At what strain along [110] under uniaxial stress does the volume per atom of MgF2 (rutile) come to 10.926 Å³, within 0.009 Å³? The runs below, done with PET-OMAD-S in UPET, answer this. I should say that runs are possible at -0.8, 0, +0.8 and +1.6 % and at nothing in between.

The first run was at 0 %, with a result of 10.983 Å³. The value so far is too high. Since stretching a crystal usually gives it more volume, the next setting belongs on the side that corrects this, so I tried −0.8 %, which gives 10.922 Å³. That meets the target within the tolerance, so there was no need to go further. In all, the search used two runs.